# Dependence of the lattice parameter a of NaCl (rock salt) on the share of Cl replaced by F

This section determines the share of Cl replaced by F that brings the lattice parameter a of NaCl (rock salt) to 5.017 Å, to within 0.050 Å, using PBEsol as implemented in Quantum ESPRESSO 7.5. Calculations are available only at the settings 0, 25, 50, 75 and 100 %.

The first run, at 25 %, gives 5.446 Å.

The value is above the target, and one result alone does not indicate the direction to go. A second run at 75 % gives 4.991 Å.

This is close enough to the target of 5.017 Å, and the search stops.